# Solution: picking one of the crystals that contain bismuth with a set maximum zone-centre phonon frequency without LO shift

Sought is a crystal among 11 crystals that contain bismuth whose maximum zone-centre phonon frequency without LO shift lies within 20.00 cm⁻¹ of 365.01 cm⁻¹. Calculations use PBEsol in VASP 6.6.1, one candidate after another.

The table gives the known mean atomic mass of the candidates:

```
candidate      structure  mean atomic mass (u)
YPtBi       half-Heusler                   164
CrBiO3               R32                    62
InNi3Bi            P-6m2                   100
GaBiO3                Cm                    65
AlBiO3               R3c                    57
Bi2SeO2           I4/mmm                   106
Ba2BiSbO6            R-3                    70
Al2In2BiP3            Pm                    73
TlBiSe2             R-3m                   143
Mg3BiH3            Pm-3m                    41
NbRuBi      half-Heusler                   134
```

Guide for the choice: in earlier results for crystals that contain bismuth, the maximum zone-centre phonon frequency without LO shift is mostly lower where the mean atomic mass is higher. For InNi3Bi, the first candidate, the calculation gives 253.48 cm⁻¹. To bring the value up, Al2In2BiP3 is taken next, since its mean atomic mass is lower (73 u). The result is 367.52 cm⁻¹. This is the crystal that was looked for, so the search ends here.